This part of the work searches over pressure for Ta (bcc) until its mean nearest-neighbour distance matches 2.774 Å to within 0.003 Å, using PBEsol calculations in Quantum ESPRESSO. The available settings are 0, 4, 8, 12 and 16 GPa, and nothing in between can be run.

We started at 0 GPa and got 2.840 Å. Our current value is too high, and pressure usually brings the atoms closer together. That tells us which side to search, so the next setting was 4 GPa, giving 2.823 Å. A linear estimate from the last two runs points to about 15.5 GPa. The nearest available setting is 16 GPa, and it gives 2.776 Å. With that inside the tolerance, we can stop. The search used three runs altogether.